Which of these 12 crystals that contain magnesium has a minimum direct gap of 3.608 eV, within 0.070 eV? We calculate the minimum direct gap for one candidate at a time, using PBE+D3(BJ) in GPAW. Before these calculations, the crystal structures had been relaxed with a different method, PBE. The table below lists the mean atomic mass of each candidate, which we already know.

| candidate | mean atomic mass (u) |
|---|---|
| Mg2Zn3O5 (Imm2) | 32.5 |
| MgZnCdS3 (P3m1) | 49.7 |
| NaMgBO3 (C2/c) | 17.7 |
| MgGa2O4 (Imma) | 32.5 |
| Mg6ZnCdO8 (C2/m) | 28.2 |
| MgZn5O6 (R3) | 37.3 |
| MgZn3O4 (Cm) | 35.6 |
| MgCd7Te5Se3 (Cm) | 105.4 |
| MgZnO2 (P4/nmm) | 30.4 |
| MgZn2CdSe4 (P-42m) | 72.9 |
| MgCd2Te3 (P3m1) | 105.3 |
| MgTe (wurtzite) | 76.0 |

To choose well, we use what earlier results show for crystals that contain magnesium, namely that a higher mean atomic mass mostly comes with a smaller minimum direct gap.

We begin with MgZn5O6, and the result is 1.130 eV. The value is below the target. We move to a lower mean atomic mass and pick NaMgBO3, with 17.7 u, which gives 3.646 eV. This crystal matches the target of 3.608 eV, so we are done after two runs.